## Adjusting biaxial strain in the (001) plane to reach a target density in Mg4ZnCdO6 (Pm)

This section reports on a search for the biaxial strain in the (001) plane at which Mg4ZnCdO6 (Pm) attains a density of 5.15 g/cm³, with a tolerance of 0.01 g/cm³. All runs use r2SCAN in the unnamed code. The runs are restricted to -1, -0.5, 0, +0.5 and +1 %, and no other settings are available.

The initial run was made at 0 % and produced 5.11 g/cm³.

The value obtained so far is too low. Since stretching a crystal usually lowers its density, the next run was made at −0.5 %, which gives 5.15 g/cm³. The search is therefore complete, having required two runs in total.